To find which of 9 sheets that contain thallium has an electron affinity of 4.054 eV, within 0.100 eV, we run rev-vdW-DF2 calculations in VASP on one candidate at a time. The table below lists the band gap of every candidate, taken from earlier calculations.

| candidate | form | band gap (eV) |
|---|---|---|
| Tl4O3 | 2 layers | 0.976 |
| Tl2O | 2 layers | 0.900 |
| Al2InTlBr8 | single layer | 2.364 |
| TlF | single layer | 3.609 |
| Ti2Tl2AsPSe10 | 2 layers | 0.812 |
| TlGeF3 | single layer | 4.339 |
| TlI | 2 layers | 2.288 |
| TlAuI4 | single layer | 0.696 |
| AlTlBr4 | 2 layers | 2.590 |

Among sheets that contain thallium, a larger band gap mostly goes with a smaller electron affinity, according to earlier results. This helps us choose.

Starting with Tl4O3, we get an electron affinity of 3.750 eV.

This lies below the target. A crystal with a smaller band gap comes next, namely TlAuI4 (0.696 eV), and the result is 5.415 eV.

Fitting a straight line to the last two points suggests a band gap of about 0.925 eV. The candidate closest to that is Tl2O (0.900 eV): 4.006 eV.

This crystal meets the target within the tolerance, and the search ends after three runs.